Here the task is to find the pressure that brings the minimum optical phonon frequency of Mg2Sn (antifluorite) to 200.3 cm⁻¹, with a tolerance of 0.7 cm⁻¹. The runs are done with LDA in GPAW. I can only run the calculation at 0, 0.5, 1 and 2 GPa, so I will restrict the search to these settings.

My first calculation is at 1 GPa. It gives 203.4 cm⁻¹. That is too high, and a single run does not tell me which way to go, so I try 0 GPa next. This gives 196.1 cm⁻¹. From a straight line through the two latest points I estimate about 0.58 GPa. So I run at 0.5 GPa, the nearest setting available, and find 199.8 cm⁻¹. The result lies within the tolerance of the target, so I am done after three runs.

The next table gathers the runs described so far, listed in the order I ran them.

| pressure (GPa) | min. optical phonon at Γ (cm⁻¹) |
|---|---|
| 1 | 203.4 |
| 0 | 196.1 |
| 0.5 | 199.8 |